Search for a target longitudinal speed of sound among crystals of space group Fmmm

Among 13 crystals of space group Fmmm, the one with a longitudinal speed of sound of 4.02 km/s, within 0.20 km/s, is sought. Candidates are calculated one after another with MACE-MPA-0, using MACE 0.3.16. The volume per atom of each candidate, known from earlier calculations, is listed in the following table.

```
candidate,volume per atom (Å³)
NbW2Mo2,16.267
NiCu3O4,11.041
Mn2Fe3,11.184
Ti4Si3Ge,14.905
ZrSi4GeSn2O16,10.105
CoMo2,13.927
W3Mo2Si10,13.529
K5Sr2P3,33.004
Ba2Hf2S3O3,19.798
Ta2VAl9,15.007
AgW2,16.426
HfGeO4,26.522
CsSnPbCl5,33.401
```

Earlier results for crystals of space group Fmmm show that a larger volume per atom mostly goes with a lower longitudinal speed of sound. This tendency guided the choice of candidates.

1. NiCu3O4 is calculated first and gives 5.40 km/s.
2. Since the result is too high, NbW2Mo2 is chosen next for its larger volume per atom of 16.267 Å³. Its calculated value is 5.94 km/s.
3. NbW2Mo2 does not follow the rule of thumb, as its result lies further from the target. Factors other than the volume per atom thus contribute. The search proceeds. To lower the result, a candidate with a larger volume per atom is selected: HfGeO4 (26.522 Å³), giving 5.30 km/s.
4. The result lies above the target, so K5Sr2P3, whose volume per atom is larger at 33.004 Å³, is calculated next. It yields 4.06 km/s.

This crystal is therefore the one sought.